The task: find one of 12 crystals that contain phosphorus whose band gap is 2.59 eV, within 0.09 eV. We calculate candidates one by one with r2SCAN+rVV10 in VASP 6.6.1. PBE provides the relaxed structures. The calculations here start from them. The mean atomic mass of every candidate is already known. The table lists it.

\begin{tabular}{lr}
\hline
candidate & mean atomic mass (u) \\
\hline
Al3GaB2As4P2 (Cm) & 44.5 \\
Li3PSe2S2 (Fmm2) & 34.2 \\
CoCu2AuP2 (Pmn2\_1) & 74.2 \\
Al5As3P2 (R3m) & 42.2 \\
MnRuP2 (Pmc2\_1) & 54.5 \\
Ga3Sb2P (I-4m2) & 80.6 \\
Al3SbP2 (P3m1) & 44.1 \\
AlIn3As2P2 (R3m) & 72.9 \\
GaInAsP (Pmm2) & 72.6 \\
Li3PSe4 (I-42m) & 46.0 \\
Cd2P3Cl (C2/c) & 58.9 \\
B2PN (P3m1) & 16.7 \\
\hline
\end{tabular}

Earlier results for crystals that contain phosphorus show that those with a higher mean atomic mass mostly have a smaller band gap. We use this to guide the choice. We start with Al3SbP2. The result is 0.55 eV. The value falls short. We choose Li3PSe2S2, whose mean atomic mass of 34.2 u is lower. The calculation yields 2.55 eV. This crystal fits the target of 2.59 eV. We end the search here.